Searching crystals of space group C2/c for a target band gap

Using Quantum ESPRESSO with PBEsol, band gap is calculated candidate by candidate to find which of 8 crystals of space group C2/c reaches 2.254 eV within 0.100 eV.

For each candidate, the mean nearest-neighbour distance from earlier calculations is shown below.

```
candidate  mean nearest-neighbour distance (Å)
CaZnSi2O6                               1.7354
CaPb2O5                                 2.1094
SrC2                                    1.7506
SiO2                                    1.6152
CaSn2O5                                 2.0130
NaZnBO3                                 1.6850
SbO2                                    2.0119
NiP2                                    2.1787
```

Within crystals of space group C2/c, previous results link a larger mean nearest-neighbour distance mostly to a smaller band gap. The next candidate is chosen with this in mind.

Starting with CaZnSi2O6 yields 4.168 eV.

Next is SbO2, whose mean nearest-neighbour distance of 2.0119 Å is larger. Its result is 2.216 eV.

The result matches the target of 2.254 eV, so this crystal is the one sought.